**Matching a required ionisation energy within films with (110) faces**

Among 12 films with (110) faces, one with an ionisation energy of 5.002 eV (tolerance 0.050 eV) is sought. The ionisation energy is calculated candidate by candidate using r2SCAN+D3(BJ) in GPAW 26.7.0. The crystal structures were relaxed beforehand with PBEsol. The candidates and their band gap, taken from earlier calculations, are shown below.

| candidate | crystal structure | film | band gap (eV) |
|---|---|---|---|
| Cd2TeSe(110) | – | 9 Å, Te at the surface | 1.63 |
| LiI(110) | – | 10 Å, Li at the surface | 4.26 |
| SiC(110) | zinc blende | 4.6 Å, H-capped | 3.11 |
| HgTe(110) | zinc blende | 11.5 Å | 0.72 |
| GaSb(110) | zinc blende | 13.0 Å | 0.67 |
| NaCl(110) | rock salt | 5.9 Å | 4.88 |
| GaAgTe2(110) | I-42d | 6.7 Å | 1.05 |
| LuAuSn(110) | half-Heusler | 4.6 Å | 0.28 |
| BP(110) | zinc blende | 20.8 Å | 0.59 |
| InAs(110) | zinc blende | 6.5 Å | 0.63 |
| AlP(110) | zinc blende | 11.6 Å | 1.55 |
| CuCl(110) | zinc blende | 7.5 Å | 1.76 |

The choice is guided by earlier results for films with (110) faces: in these, the ionisation energy is mostly higher where the band gap is larger.

GaAgTe2(110) is tried first and gives 5.478 eV. This is too high, so a crystal with a smaller band gap is tried next: LuAuSn(110), whose band gap is 0.28 eV. It gives 3.887 eV. A straight line through the last two results puts the target at a band gap of about 0.82 eV. Of the candidates left, HgTe(110) comes nearest (0.72 eV), and it gives 5.019 eV. That matches the target of 5.002 eV, and the search stops after three runs.